We want to know at which pressure the density of BaSrZr2O6 (P4/mmm) comes to 6.002 g/cm³, allowing 0.020 g/cm³ either way. MACE-MPA-0+D3(BJ) calculations in MACE will tell us. The available runs cover 0, 3, 6 and 12 GPa, and no other settings.

We start at 0 GPa and get 5.629 g/cm³. We move to 3 GPa, since the value so far is too low and pressure raises the density. This run gives 5.732 g/cm³. Drawing a straight line through the last two results, we expect the target at about 10.9 GPa. We run at the closest available setting, 12 GPa, and get 6.013 g/cm³. That is close enough to the target of 6.002 g/cm³, and we stop after three runs.